## Which strain along [001] under uniaxial stress gives Ge (diamond) the volume per atom we want

I search for the strain along [001] under uniaxial stress that gives Ge (diamond) a volume per atom of 22.733 Å³, within 0.020 Å³. The runs use Tersoff in LAMMPS. I can run the calculations at -1, 0, +1 and +2 % and at no other settings.

The first result, at 0 %, is 22.626 Å³. The value so far is too low. Since stretching a crystal usually gives it more volume, I move to +2 %, which gives 22.864 Å³. From the last two runs, a linear estimate gives about +0.9 %. The nearest available setting is +1 %, and there I get 22.745 Å³. That is within the tolerance, and the search stops here.